Among 9 films with (11-20) faces that contain nitrogen, one is sought whose surface energy is 2.37 J/m², within 0.07 J/m². Each candidate is calculated in turn, using MACE-MPA-0 in MACE. For each candidate, the mean nearest-neighbour distance is already known from earlier calculations. The following table gives these values.

```
candidate       crystal structure   film  mean nearest-neighbour distance (Å)
B2PN(11-20)                  P3m1  4.3 Å                               1.6153
ZnSnN2(11-20)                 R3m  6.8 Å                               2.0135
TaNbCN(11-20)                P3m1  7.5 Å                               2.1431
Ti2CN(11-20)                 R-3m  9.0 Å                               2.0577
CdGeN2(11-20)                P3m1  8.2 Å                               1.9363
AlGa2N3(11-20)               P3m1  4.7 Å                               1.8539
NbAlN2(11-20)               P-3m1  4.3 Å                               1.9904
TaWN2(11-20)                 P3m1  7.7 Å                               1.9694
Zr3MoN4(11-20)              P-6m2  6.2 Å                               2.1384
```

Earlier results for films with (11-20) faces that contain nitrogen show that those with a larger mean nearest-neighbour distance mostly have a higher surface energy. This guides the choice. B2PN(11-20) is the first candidate. Its surface energy is 0.68 J/m². This is too low. So the next candidate should have a larger mean nearest-neighbour distance. It is CdGeN2(11-20), with a mean nearest-neighbour distance of 1.9363 Å. It gives 0.67 J/m². For CdGeN2(11-20), the value moved away from the target, against the rule. The mean nearest-neighbour distance alone does not decide the result. The search continues. To bring the value up, the next pick had a larger mean nearest-neighbour distance. It was TaNbCN(11-20), whose mean nearest-neighbour distance was 2.1431 Å, and the result was 2.39 J/m². That matches the target. No further crystal needs to be checked.